This section determines the strain along [1-100] under uniaxial stress at which LiNbO3 (R3c) attains a volume per atom of 10.93 Å³, with a tolerance of 0.01 Å³. All runs use PBE in VASP 6.6.1. Only the settings -0.5, 0, +0.5 and +1 % can be computed.

The first run, at 0 %, gives 10.87 Å³.

The current value is too low. Since stretching a crystal usually gives it more volume, the setting should move accordingly. The next run uses +0.5 %. Its value is 10.90 Å³.

By a linear estimate, the target lies at about +1.00 %. The closest setting we can use is +1 %, which gives 10.93 Å³.

This value is close enough to the target of 10.93 Å³. No further run is needed.